A worked search: ionisation energy across films that contain tantalum

Here we search among crystals. There are 15 films that contain tantalum to choose from. We want an ionisation energy of 7.65 eV (within 0.10 eV). Each calculation uses GPAW with PBEsol and covers one candidate. Earlier calculations give the band gap of each candidate. They are listed below.

```
candidate         crystal structure                    film  band gap (eV)
TaAlO4(010)                    Pbcn                   5.6 Å            4.4
TaBiO4(110)                I4_1/amd                   7.9 Å            3.0
TaBiTe4(100)                 Pmn2_1                   7.7 Å            0.5
TaInSe2S2(001)               P2_1/c                   6.3 Å            0.8
TaAgO3(11-20)                  R-3c                  11.0 Å            1.9
Ta3N5(001)                     Cmcm                  10.2 Å            1.2
TaCrO4(110)                  I4_1md                   9.3 Å            0.8
Ta2VN5(001)                       –  10 Å, V at the surface            0.9
TaCuS3(001)                    Pnma                   5.8 Å            0.3
TaNbO5(010)                      Cm                   3.8 Å            2.7
YTaO4(010)                     P2/c                   5.4 Å            4.7
TaVO5(010)                   P2_1/m                   5.6 Å            2.1
ScTaO4(001)                    P2_1                   5.1 Å            3.2
TaNbAg2O6(11-20)                R-3                   8.2 Å            1.7
Hf3Ta2O10(001)                    –  8 Å, Ta at the surface            0.2
```

We can use a trend seen in films that contain tantalum. Those with a larger band gap mostly have a higher ionisation energy.

We start with TaVO5(010). The result is 6.92 eV. Since the value is too low, a crystal with a larger band gap is chosen next. This is TaBiO4(110), with 3.0 eV, and it gives 7.36 eV. Fit a straight line to the last two points. The target falls at a band gap of roughly 3.6 eV. We pick ScTaO4(001) (3.2 eV), the nearest one left. We get 4.60 eV. With ScTaO4(001), we got further from the target, not closer. The rule of thumb failed here. Other factors matter besides the band gap. The search continues. With the result below the target, the search moved to YTaO4(010), whose band gap is larger at 4.7 eV, and obtained 7.70 eV. We have found the crystal we were looking for. The search is over.